## Density of TaPbS2 (P6_3/mmc) as a function of biaxial strain in the (0001) plane

This search varies the biaxial strain in the (0001) plane for TaPbS2 (P6_3/mmc). The target is a density of 8.883 g/cm³, give or take 0.020 g/cm³. The calculations use PET-MAD-S 1.6 in UPET. We can run at -2.4, -1.6, -0.8 and 0 %. No other settings are possible.

A run at 0 % comes first. It gives 8.511 g/cm³. So far the result is too low. Since stretching a crystal usually lowers its density, the next run uses -1.6 %. The result is 8.760 g/cm³. A linear estimate from the last two runs points to about -2.39 %. We run at -2.4 %, the closest setting available. The result is 8.889 g/cm³. The result lies within the tolerance. No further runs are needed.